Which biaxial strain in the (0001) plane yields the wanted volume per atom in Ta2NbMoP4 (P3m1)

Which biaxial strain in the (0001) plane gives Ta2NbMoP4 (P3m1) a volume per atom of 15.61 Å³? A deviation of up to 0.04 Å³ is accepted. The volume per atom is calculated with PET-OMAD-S in UPET. Only 0, +1.5, +3 and +4.5 % are open to calculation.

A first calculation at 0 % gives 15.10 Å³. The result is too low, and stretching a crystal usually gives it more volume. So +1.5 % is the next setting. It yields 15.36 Å³. Assuming a straight line through the last two runs, the target falls at about +2.9 %. The nearest setting, +3 %, gives 15.63 Å³. Close enough to the target of 15.61 Å³. The search ends after three runs.